At which pressure does the lattice parameter a of TiC (rock salt) reach 4.3321 Å, within 0.0020 Å? Calculations with r2SCAN in VASP answer this. We are restricted to the settings 0, 3, 6 and 9 GPa, since these are the only ones for which calculations can be run.

The first run, at 3 GPa, gives 4.3168 Å. The value so far is too low. Since pressure usually shortens the lattice parameters, the next setting lies on the side that corrects this, and it is 0 GPa. It gives 4.3331 Å. This lies within the tolerance of the target, so the search ends after two runs.